We want the band gap of CrIn2O6 (P-31m) at 0.38 eV, within 0.01 eV, and need the strain along [0001] under uniaxial stress that gets us there. Method: PBE, program: CP2K. The crystal structures were relaxed beforehand with PBEsol. The available settings are limited to -3, -1.5, 0, +1.5 and +3 %, and the answer must be sought among these.

Run 1 at 0 % gives 0.44 eV.
Above target. A second run at +1.5 % should show the direction. It gives 0.48 eV.
Wrong way. A run at -1.5 %, on the opposite side, gives 0.38 eV.
This falls within the tolerance of the target, and the search ends after three runs.